Search for the pressure that brings the maximum zone-centre phonon frequency without LO shift of LaLuAl2O6 (I-42m) to 747 cm⁻¹, within 1 cm⁻¹. The values are calculated with SevenNet-0 in SevenNet 0.13.0. The set of possible settings is fixed. It consists of 0, 1.5, 3 and 6 GPa.

The search begins at 0 GPa, with a result of 739 cm⁻¹.

The first run used a setting at one end of the range. Its result was too low. Only settings on one side remain. The next run uses 3 GPa and gives 754 cm⁻¹.

By a linear estimate the target lies near 1.6 GPa. The nearest setting available is 1.5 GPa. Result: 747 cm⁻¹.

The value 747 cm⁻¹ at 1.5 GPa is within tolerance. The search ends after three runs.

Below is every run from the text above, in the order of calculation.

```
pressure (GPa)  max. phonon at Γ, no LO shift (cm⁻¹)
0                                                739
3                                                754
1.5                                              747
```